The task is to pick from 8 crystals of space group F-43m that contain tungsten the one whose maximum atomic spin moment is 0.42 μB, to within 0.09 μB. Each candidate in turn is calculated with PBE, using VASP.

We already know the volumes per atom from earlier calculations. They are:

| candidate | volume per atom (Å³) |
|---|---|
| Fe22WB6 | 10.23 |
| TiCu4W | 13.34 |
| VFe21WC6 | 9.86 |
| TiNiCuW | 13.89 |
| TaCo4W | 12.33 |
| TiCo4W | 12.08 |
| TiNi4W | 12.43 |
| Mn22WB6 | 10.09 |

Earlier results on crystals of space group F-43m that contain tungsten show volume per atom and maximum atomic spin moment moving in opposite directions in most cases. So a larger volume per atom points to a smaller maximum atomic spin moment.

VFe21WC6 is tried first. Its maximum atomic spin moment is 2.48 μB. We need to come down, so we choose TiNi4W, whose volume per atom is larger, at 12.43 Å³. This gives 0.48 μB. This is the crystal we looked for.